**The density of crystals of space group P4/mmm: a search for a target value**

Calculations with CHGNet 0.3.0 in the chgnet package are used to identify which of 10 crystals of space group P4/mmm reaches a density of 7.20 g/cm³, within 0.20 g/cm³, by taking the candidates one at a time. The mean atomic mass is already known for every candidate, and the table below lists it.

| candidate | mean atomic mass (u) |
|---|---|
| La2MnFeO6 | 48 |
| NiRu | 80 |
| YCd4PO4 | 63 |
| Na5CoSO2 | 26 |
| ZnCdO2 | 52 |
| La2AlBiO6 | 61 |
| Sr2HfSnO6 | 57 |
| SrFeCO2 | 37 |
| La2AlRuO6 | 50 |
| AgPd | 107 |

The choice of candidates is guided by what earlier results show for crystals of space group P4/mmm, namely that those with a higher mean atomic mass mostly have a higher density.

The search begins with AgPd, which yields 10.72 g/cm³.

Because the last value is too high, the next candidate should have a lower mean atomic mass. NiRu, at 80 u, is chosen and yields 10.76 g/cm³.

Contrary to the rule of thumb, NiRu takes us further from the target. The mean atomic mass evidently does not decide everything, and we carry on. Since the value lies above the target, we turn to a crystal with a lower mean atomic mass, namely La2MnFeO6 with 48 u, and obtain 6.55 g/cm³.

A straight line through the last two results puts the target at a mean atomic mass of about 53 u. Of the candidates left, ZnCdO2 comes nearest, at 52 u, and it gives 7.22 g/cm³.

This crystal is therefore the one the search was looking for.